This search asks which biaxial strain in the (100) plane gives TiTaAl4 (Imma) a mean nearest-neighbour distance of 2.722 Å, to within 0.001 Å. Each step is a PBEsol calculation in VASP 6.6.1. Only the settings 0, +0.8, +1.6 and +2.4 % are available for calculation.

We start at 0 % and obtain 2.708 Å. So far the result is too low, and physics points the way: stretching a crystal usually moves its atoms apart. The search therefore tries +1.6 % and obtains 2.722 Å. This result lies close enough to the target of 2.722 Å, and the search ends after two runs.